Using r2SCAN in the unnamed plane-wave code, the density is calculated for one candidate after another, in order to find which of 9 crystals that contain aluminium reaches 11.1 g/cm³ within 0.3 g/cm³. For each candidate, the already known mean atomic mass is listed below.

```
candidate    structure  mean atomic mass (u)
ScAlN2            C2/m                    25
Al3GaSbAs2P         Pm                    57
Ba2TaAlO6        Fm-3m                    58
AlGa2InO6        P-3m1                    38
Al6Ag              R-3                    39
TaAlNiRu          P4mm                    92
Al3B3PN5          Amm2                    18
AlCu2Pt        Heusler                    87
Al2CuPt           P3m1                    78
```

The choice is guided by earlier results for crystals that contain aluminium: where the mean atomic mass is higher, the density is mostly higher as well.

Starting with AlGa2InO6, the calculated density is 5.9 g/cm³. Since the value is too low, a candidate with a higher mean atomic mass is chosen, namely AlCu2Pt (87 u). The calculation gives 11.1 g/cm³. This crystal therefore satisfies the condition, and the search ends after two runs.